Among 15 crystals that contain oxygen, the workflow seeks one with a minimum direct gap within 0.200 eV of 1.352 eV, calculating the minimum direct gap with PBEsol+D3 in SIESTA 5.4.2 for one candidate at a time. Structure relaxation was done separately, with PBE.

The mean atomic mass of each candidate is already known:

```
candidate         structure  mean atomic mass (u)
Cd2SiO4                Pbam                    45
ZnCdSn4O6                Cm                    62
MgAl4CdO8             F-43m                    27
Mg4Zn3O7                R3m                    29
LaAlO3     cubic perovskite                    43
InCuO2             P6_3/mmc                    53
MgGa2O4              spinel                    33
MgCO3                  Pnma                    17
MgZnGeO4         I2_12_12_1                    32
SrSnO3               P4/mbm                    51
MgGa2O4                 R3m                    33
BaCO3                  Pnma                    39
SnO2                   Pa-3                    50
LaAlO3               I4/mcm                    43
Zn4SiGeO8               I-4                    35
```

Among crystals that contain oxygen, earlier results show that a higher mean atomic mass mostly goes with a smaller minimum direct gap. This guides the choice of candidates. First, MgZnGeO4 is calculated. Its minimum direct gap is 2.399 eV. Since the value is too high, the next candidate is LaAlO3 (cubic perovskite), whose mean atomic mass is higher (43 u). Result: 3.513 eV. The step to LaAlO3 (cubic perovskite) led away from the target, which shows that mean atomic mass is only a rough guide. The search proceeds. To lower the result, ZnCdSn4O6 is tried, with a higher mean atomic mass of 62 u. It gives 1.371 eV. This crystal is the one sought, and the search ends.